Using HSE06@PBE in GPAW 26.7.0, we searched for the biaxial strain in the (0001) plane at which Mg3ZnSi2O8 (R-3m) has a band gap of 4.906 eV, within 0.030 eV. All structures were first relaxed with PBE. Only 0, +0.8, +1.6 and +2.4 % are available as settings for the runs.

A first calculation at +0.8 % yields 5.298 eV. Since the result is too high, we tried +1.6 % to see the trend. It gives 5.114 eV. A straight line through the last two runs reaches the target at about +2.50 %. The nearest available setting is +2.4 %, which gives 4.925 eV. The search stops here, since the result matches 4.906 eV within the tolerance.